At which pressure does the band gap of Si2GeSn3N8 (Cm) equal 2.40 eV, within 0.01 eV? The question is answered by HSE06 calculations in VASP. The crystal structures were relaxed beforehand with r2SCAN, a different method from the one used for these values. The admissible settings for a run are limited to 0, 2.5, 5 and 10 GPa.

A first calculation at 5 GPa gives a value of 2.54 eV. The result exceeds the target, but one run does not indicate the direction of change. A second run at 0 GPa gives 2.40 eV. As this is within the tolerance of the target value, no further runs were made. The search required two runs.